Target volume per atom for Li2InSn (Heusler): search over pressure

The aim is to find the pressure at which the volume per atom of Li2InSn (Heusler) reaches 16.679 Å³, within 0.100 Å³. This is determined by calculations with PBEsol in VASP 6.6.1. Runs can be performed at 0, 2, 4, 6 and 8 GPa, and at no other setting.

Starting at 0 GPa, the calculation returns 19.040 Å³. It is known that pressure lowers the volume per atom. As the value was too high, the search moved to 4 GPa, and the result was 17.502 Å³. A straight line through the last two runs reaches the target at about 6.1 GPa. The nearest available setting is 6 GPa, which gives 16.932 Å³. The direction was correct but the step too small. Continuing to 8 GPa gives 16.447 Å³. The search ends without a match. The settings 6 GPa and 8 GPa are adjacent, and their results bracket the target of 16.679 Å³, yet both fall outside the tolerance. The closest result, 16.447 Å³, belongs to 8 GPa. A straight line between the two results meets the target at approximately 7.0 GPa.